Dependence of the density of SiGe (zinc blende) on share of Si replaced by Sn

The target is a density of 4.62 g/cm³ for SiGe (zinc blende), to within 0.09 g/cm³. The setting varied is share of Si replaced by Sn, and each run uses LDA in CP2K. Runs exist for 0, 25, 50, 75 and 100 % only.

At 0 %, the starting point, the result is 4.06 g/cm³. Too low a value at the very first setting, which lies at one end of the range, leaves settings on one side only. Of these, 50 % is tried next and gives 5.12 g/cm³. A straight line through the last two runs reaches the target at about 26 %. The nearest available setting is 25 %, which gives 4.64 g/cm³. The search is complete after three runs, since the result lies within the tolerance.

Listed in order of execution, the runs are as follows.

```
share replaced (%)  density (g/cm³)
0                              4.06
50                             5.12
25                             4.64
```